I looked for the pressure that gives Hf3Mo3C2N4 (P-3m1) a volume per atom of 10.808 Å³, allowing 0.030 Å³ either way. The calculations use PBEsol in the unnamed plane-wave code. The available runs cover 0, 5, 10 and 20 GPa and nothing in between.

I start at 20 GPa and get 10.484 Å³.

At this point the value was too low, and it is known that pressure lowers the volume per atom. Following that, I tried 10 GPa, which gave 10.797 Å³. That is within the tolerance, so I ended the search here after two runs.